The task is to find the biaxial strain in the (110) plane at which BaB6 (Pm-3m) has a density of 4.559 g/cm³, within 0.010 g/cm³. The runs use PBEsol in Quantum ESPRESSO. Runs can be done only at -3.6, -2.4, -1.2 and 0 %.

At 0 %, the first run gives 4.394 g/cm³. The value so far is too low. Since stretching a crystal usually lowers its density, the next setting is −1.2 %, which gives 4.479 g/cm³. From the last two runs, a linear estimate gives about −2.3 %. Of the settings available, −2.4 % is nearest: 4.566 g/cm³. Here the result meets the target of 4.559 g/cm³ within the tolerance, and the search is finished.